We searched among 12 single layers for one with an effective hole mass of 0.207 mₑ, within 0.050 mₑ, calculating the effective hole mass with r2SCAN in VASP for one candidate at a time. All calculations were performed on structures that had previously been relaxed with r2SCAN+D3(BJ). Earlier calculations provide the band gap for each candidate, and these values are collected in the following table.

| candidate | band gap (eV) |
|---|---|
| WMoTeSe3 | 1.43 |
| Sn2SeS3 | 1.45 |
| BiSbS3 | 1.51 |
| Hf3SeS5 | 1.52 |
| ZrHfSe2S2 | 1.07 |
| W2Se3S | 1.74 |
| Sn3Se4S2 | 1.24 |
| ZrSeS | 1.08 |
| ZnSn5O6 | 2.97 |
| PbO | 3.12 |
| Mo2TeSe2S | 1.45 |
| Bi2Te2Se | 1.16 |

Earlier results for single layers link a larger band gap to a larger effective hole mass in most cases, and this tendency served as a guide in choosing among them.

For the first candidate, W2Se3S, we obtain an effective hole mass of 0.425 mₑ. The value exceeds the target, and we therefore selected Hf3SeS5, whose band gap of 1.52 eV is smaller. Its calculation gives 0.261 mₑ. This is above the target, so we turned to a crystal with a smaller band gap, namely Sn2SeS3 (1.45 eV), which gives 0.472 mₑ. Contrary to the rule of thumb, the result for Sn2SeS3 moved away from the target, indicating that the band gap is not the sole factor, and the search continued with the remaining candidates. As the value lies above the target, the search continued with Bi2Te2Se, which has a smaller band gap of 1.16 eV and gives 0.341 mₑ. As the value lies above the target, the search continued with ZrHfSe2S2, which has a smaller band gap of 1.07 eV and gives 0.226 mₑ. This crystal is therefore the one sought, and the search ended after five runs.